# Selection from crystals that contain zinc by minimum direct gap

Target: a minimum direct gap of 1.840 eV within 0.100 eV, among 14 crystals that contain zinc. Each candidate was calculated individually with HSE06 using VASP 6.6.1. Structural relaxation was carried out beforehand with PBEsol. The following table lists the known mean atomic mass of each candidate.

```
candidate  structure  mean atomic mass (u)
ZnSiN2          P3m1                 30.37
CaTi2ZnO6     P4/mmm                 29.72
TiZnBr6          R-3                 74.08
Zn2HgS3         Imm2                 71.25
ZnCdSe2          R3m                 83.93
ZnCd3Se4        P3m1                 89.81
MgZn5O6           R3                 37.27
YZnGaO4          R3m                 41.14
MgZn2O3       I4/mmm                 33.84
ZnTe2O5         Pbcn                 50.07
Mg6ZnCdO8     P4/mmm                 28.23
MgZnSe2       P6_3mc                 61.91
MgZn2Te3        P3m1                 89.64
ZnCd2Se3       I-4m2                 87.85
```

Among crystals that contain zinc, a higher mean atomic mass has mostly gone with a smaller minimum direct gap in earlier results, and the selection was made accordingly.

The first candidate is CaTi2ZnO6, with a minimum direct gap of 2.724 eV. Since the value exceeds the target, YZnGaO4 was taken next because of its higher mean atomic mass of 41.14 u. The result is 4.243 eV. Contrary to the expected trend, the result for YZnGaO4 is further from the target. The mean atomic mass is therefore not all that counts. Further candidates were calculated. Since the value exceeds the target, ZnCd3Se4 was taken next because of its higher mean atomic mass of 89.81 u. The result is 1.711 eV. The linear estimate from the last two results is a mean atomic mass of about 87.33 u. The closest remaining candidate is ZnCd2Se3, with 87.85 u, and it yields 1.774 eV. This crystal meets the criterion, and the search stops here.